The aim is the pressure at which Pd2Si (P6_3/mmc) has a lattice parameter c of 5.41 Å, within 0.01 Å. Runs with PBEsol in Quantum ESPRESSO 7.5 are used to find it. Runs are available only at 0, 5, 10, 15 and 20 GPa.

Starting at 0 GPa gives a value of 5.56 Å.

It is known that pressure usually shortens the lattice parameters. The value so far being too high, 10 GPa was chosen next and gave 5.41 Å.

This meets the target of 5.41 Å within the tolerance, and the search stops after two runs.